### Which of the crystals that contain cobalt has the wanted volume per atom

Which of 11 crystals that contain cobalt has a volume per atom of 12.77 Å³, within 0.50 Å³? The volume per atom is calculated with PBE in VASP, one candidate at a time. Each candidate comes with a known mean atomic mass:

| candidate | mean atomic mass (u) |
|---|---|
| Al2CoRh (P4/mmm) | 53.95 |
| Tm3FeCo2Si6 (Immm) | 70.75 |
| LaCo3Si (P4/nmm) | 68.76 |
| Rb4Co7Ge2 (R-3m) | 69.20 |
| Pr2Ga2Co15 (R-3m) | 68.70 |
| CoW2 (fluorite) | 142.20 |
| Y3Co2Ge2 (Pbcm) | 75.69 |
| CoAg (Pmmn) | 83.40 |
| Er2Fe6Co6P7 (P-6) | 59.05 |
| TiCo2NiSi2 (Pmn2_1) | 46.77 |
| Co3CuBi8 (R-3) | 159.35 |

Past calculations on crystals that contain cobalt point to a trend. A higher mean atomic mass mostly comes with a larger volume per atom. This guides the choice of candidates.

First up is Co3CuBi8, with a result of 23.97 Å³.

That is too high, so the next candidate should have a lower mean atomic mass. The choice is Tm3FeCo2Si6, whose mean atomic mass is 70.75 u. It gives 15.37 Å³.

This is above the target. A candidate with a lower mean atomic mass should help, and TiCo2NiSi2 has one, at 46.77 u. Its result is 12.16 Å³.

A linear estimate from the last two results points to a mean atomic mass near 51.33 u. The closest remaining candidate is Al2CoRh, with 53.95 u. Its result is 12.60 Å³.

That makes this crystal the answer. It took four runs to find it.